We look among 14 crystals of the Cu3Au type for a maximum zone-centre phonon frequency without LO shift of 271.97 cm⁻¹, within 5.00 cm⁻¹. The maximum zone-centre phonon frequency without LO shift is computed for a single candidate at a time, using PBEsol in GPAW 26.7.0. Here are the candidates with their mean atomic mass, which is already known.

```
candidate  mean atomic mass (u)
Ni3Sb                        74
TiPt3                       158
AgPt3                       173
Ag3Hg                       131
Ir3Mo                       168
Pd3Pt                       129
NiW3                        153
CaIn3                        96
MgPb3                       161
Fe3Pd                        68
InIr3                       173
LuMg3                        62
Mg3Zn                        35
Zr3Ag                        95
```

The choice follows a trend seen in earlier results for crystals of the Cu3Au type. In these crystals, the maximum zone-centre phonon frequency without LO shift mostly falls as the mean atomic mass rises. A higher mean atomic mass usually means a lower maximum zone-centre phonon frequency without LO shift.

Zr3Ag comes first. It gives 199.18 cm⁻¹.

Too low. Mg3Zn has a lower mean atomic mass, namely 35 u, so it comes next. It gives 281.09 cm⁻¹.

The result is above the target. We turn to a crystal with a higher mean atomic mass: LuMg3, at 62 u. Its result is 230.09 cm⁻¹.

So the search comes up empty. The wanted mean atomic mass should sit between 35 u and 62 u. That follows from the results so far and from the rule that guided the search. But none of the remaining candidates lies in that range. The closest was Mg3Zn, with 281.09 cm⁻¹.